For GaAs (Pa-3), we look for the biaxial strain in the (111) plane that gives a volume per atom of 20.32 Å³ within 0.04 Å³. The volume per atom is calculated with Tersoff, using LAMMPS. For this question, the set of allowed settings is fixed: -3, -1.5, 0, +1.5 and +3 %.

The first setting tried is 0 %, which gives 20.87 Å³.
At this point the result is too high. It is known that stretching a crystal usually gives it more volume. Applying this, the next setting is −3 %, and the run gives 20.20 Å³.
The target lies between the results at −3 % and 0 %. So the next run is at −1.5 %, which lies between them. It gives 20.30 Å³.
This result is within the tolerance, and the search ends after three runs.